The task is to find, among 12 films that contain lithium, a crystal with an electron affinity of 1.789 eV. The tolerance is 0.100 eV. The calculations use PBEsol in GPAW 26.7.0, one candidate at a time. All structures had already been relaxed with PBE. This is a different method from the one used for the values. The band gap of every candidate is known from earlier calculations. It is shown below.

| candidate | crystal structure | film | band gap (eV) |
|---|---|---|---|
| LiNO2(110) | Imm2 | 13.9 Å | 2.007 |
| LiAg3Cl4(100) | C2/m | 12.8 Å | 1.629 |
| LiYNCl(11-20) | R3m | 7.0 Å | 2.033 |
| LiCl(10-10) | – | 14 Å, Cl at the surface | 5.665 |
| Li4ICl3(10-10) | – | 14 Å, I at the surface | 3.383 |
| NaLiC2(100) | Imm2 | 6.1 Å | 3.300 |
| LiBeAs(100) | – | 9 Å, Li at the surface | 1.052 |
| LiMgP(10-10) | P-62m | 17.0 Å | 0.362 |
| Li2SnN2(10-11) | P-3m1 | 5.1 Å | 1.120 |
| Li4Cl3F(10-10) | – | 14 Å, F at the surface | 5.700 |
| LiNbS3(11-20) | R3c | 12.6 Å | 0.907 |
| LiCdAs(110) | half-Heusler | 8.9 Å | 0.524 |

We use a rule from earlier results for films that contain lithium. In these crystals, the electron affinity mostly falls as the band gap rises. So a larger band gap points to a smaller electron affinity.

The first crystal tried is LiAg3Cl4(100). The result is 4.472 eV. Since the result is too high, the next candidate has a larger band gap. It is LiCl(10-10), whose band gap is 5.665 eV. The calculation gives 1.817 eV. The result lies within the tolerance. So this is the crystal sought.